Which of 11 crystals that contain aluminium has a density of 6.11 g/cm³, within 0.20 g/cm³? We calculate the density one candidate at a time with LDA in VASP 6.6.1.

The mean atomic mass is already known for each candidate and is listed below.

```
candidate  structure  mean atomic mass (u)
AlB3N4         P-4m2                  14.4
Sc3Al2N5        Immm                  25.9
Er2Al3Cu        R-3m                  79.8
Al2AgAu         Cmmm                  89.7
TaAlSi2O8      I-4m2                  32.7
AlB2N3        P6_3mc                  15.1
AlNi       CsCl type                  42.8
La2AlGaS6       C2/m                  56.7
La2YAlO6        C2/m                  49.0
AlCo6Mo       P4/mmm                  59.6
SrZrAl2O6        R32                  32.9
```

Earlier results for crystals that contain aluminium show that those with a higher mean atomic mass mostly have a higher density, which guides our choice among them.

SrZrAl2O6 comes first, and its density is 5.50 g/cm³.

The value is too low, and AlNi, having a higher mean atomic mass of 42.8 u, is therefore examined. It gives 6.23 g/cm³.

This crystal is the one we were looking for, and the search ends here after two runs.